## Search among crystals of space group Pn-3m for a set maximum zone-centre phonon frequency without LO shift

Task: find which of 11 crystals of space group Pn-3m has a maximum zone-centre phonon frequency without LO shift of 91.38 cm⁻¹, within 20.00 cm⁻¹. The maximum zone-centre phonon frequency without LO shift is calculated for one candidate at a time, with PET-MAD-S 1.6 in UPET. For every candidate, the mean atomic mass is known in advance. It is given below.

| candidate | mean atomic mass (u) |
|---|---|
| Cu2O | 48 |
| Cu2S | 53 |
| Hg3Bi2 | 204 |
| Cu2Se | 69 |
| Ag2S | 83 |
| Hg3As2 | 150 |
| Li2O | 10 |
| Hg3P2 | 133 |
| Ag2O | 77 |
| Au2S | 142 |
| Na2O | 21 |

In earlier results for crystals of space group Pn-3m, mean atomic mass and maximum zone-centre phonon frequency without LO shift mostly move in opposite directions. A higher mean atomic mass points to a lower maximum zone-centre phonon frequency without LO shift. The next candidate is picked on that basis. The first run is on Ag2O. It gives 541.70 cm⁻¹. Too high. We choose Hg3Bi2, with a higher mean atomic mass of 204 u. It gives 94.29 cm⁻¹. This is the crystal in question, and the search is done.